This section looks for the strain along [001] under uniaxial stress that gives InSb (Pmna) a uniaxial stress of −0.90 GPa, within 0.20 GPa. All runs use r2SCAN in the unnamed plane-wave code. Calculations are available only at -3, -1.5, +1.5 and +3 %.

Run 1 is at −3 % and gives −2.70 GPa. A result that is too low calls for a change of setting. The change is chosen because more stretching needs more tensile stress. +1.5 % is taken next. It yields 1.35 GPa. A linear estimate gives about −1.0 %. The run is made at −1.5 %, as close as the settings allow. The result is −0.97 GPa. This meets the target. At −1.5 % the value is −0.97 GPa. The search took three runs.

Below, each run appears as one row. The rows follow the order in which the runs were made.

| strain (%) | uniaxial stress (GPa) |
|---|---|
| −3 | −2.70 |
| 1.5 | 1.35 |
| −1.5 | −0.97 |